## Looking through crystals that contain nitrogen for a set value of band gap

Our target is a band gap of 2.72 eV, within 0.10 eV, among 12 crystals that contain nitrogen. The band gap is calculated one crystal at a time with HSE06@PBE in GPAW 26.7.0. The geometries come from an earlier relaxation with PBEsol. Each candidate's mean atomic mass is known in advance, and the table lists it.

| candidate | structure | mean atomic mass (u) |
|---|---|---|
| Mg4PNCl2 | I-4m2 | 27 |
| Zr2Si2GeSnN8 | Pm | 39 |
| Zr5HfN8 | R-3m | 53 |
| Al5GaN6 | P31m | 24 |
| Y2AlInN4 | Pmm2 | 47 |
| AlBN2 | R3m | 16 |
| SrCa3Zn2N4 | Amm2 | 39 |
| Zr3Si3N8 | C2 | 34 |
| Ca6SbPN2 | P4/mmm | 42 |
| Al3Ga5N8 | Cm | 34 |
| Y5AlN6 | P-6m2 | 46 |
| Ga3In2AsN4 | P1 | 57 |

The choice is guided by earlier results for crystals that contain nitrogen, in which those with a higher mean atomic mass mostly have a smaller band gap. We begin with Y5AlN6, which gives 2.06 eV. Too low, so we move to a lower mean atomic mass and try Zr2Si2GeSnN8 (39 u), which gives 2.68 eV. That is within the tolerance, so the search is over.